The density of InO (I4/mmm) is to be brought to 3.2 g/cm³, within 0.2 g/cm³, by a suitable choice of share of In replaced by Al. The calculations use r2SCAN in VASP. Runs are possible at 0, 25, 50, 75 and 100 %, and not at any setting in between.

The search starts at 50 %, with a result of 4.8 g/cm³. This lies above the target. To see which way the value moves, a second run is made at 100 %, which gives 2.8 g/cm³. The runs at 50 % and 100 % bracket the target. The next run, at 75 %, gives 3.9 g/cm³. The search ends without a match. The target, 3.2 g/cm³, lies between the results of the neighbouring settings 75 % and 100 %, and both miss it by more than the tolerance. The nearest is 100 % at 2.8 g/cm³, and linear interpolation places the target near 91 %.